A minimum direct gap of 2.240 eV, within 0.009 eV, is targeted for PbTiO3 (I4/m) by varying the biaxial strain in the (001) plane. All runs were made in SIESTA 5.4.2 with PBE. The crystal structures had been relaxed beforehand with PBEsol, a different method from the one used here. The available settings are limited to 0, +1, +2 and +3 %.

The first run, at 0 %, gives 2.223 eV. The first run was made at an extreme of the available settings, and its result was too low. Only settings on one side therefore remain, so +2 % was tried next. This gave 2.317 eV.

The target is bracketed by 0 % and +2 %. At +1 %, which lies between them, 2.268 eV is obtained. No setting was found that meets the tolerance. The target of 2.240 eV lies between the results for the neighbouring settings 0 % and +1 %, but neither result falls within tolerance. The closest is 0 %, with 2.223 eV. A straight line between the two results reaches the target at about +0.4 %.